The task is to find which of 11 crystals of four elements has an effective electron mass of 0.42 mₑ, within 0.02 mₑ. The effective electron mass is calculated for one candidate at a time with PBE in SIESTA. From previous calculations, the following values of the band gap are known for the candidates.

```
candidate   structure  band gap (eV)
ZnAg2SiS4       I-42m          1.189
Zn3CdTe3S          Pm          0.891
CaSnBi2O6         R-3          2.517
SrZrAl2O6       I-42m          2.814
KTaBi2O6         P4mm          1.633
LaMg2SbO6         R-3          2.842
SrSn2PbO6        P4mm          0.426
MgZnSnO3         P3m1          0.871
K4ZnBiAs          R3m          0.514
ScAlIn4N6          Cm          0.824
Al2GaIn4P7        R3m          0.755
```

The choice is guided by a trend seen in earlier results for crystals of four elements: where the band gap is larger, the effective electron mass is mostly larger as well.

1. For Al2GaIn4P7, the first candidate, the calculation gave 0.10 mₑ.
2. The value lies below the target. The next calculation was for KTaBi2O6, which has a larger band gap (1.633 eV), and the result was 0.42 mₑ.

The result matches the target of 0.42 mₑ, so this is the crystal that was looked for. The search took two runs.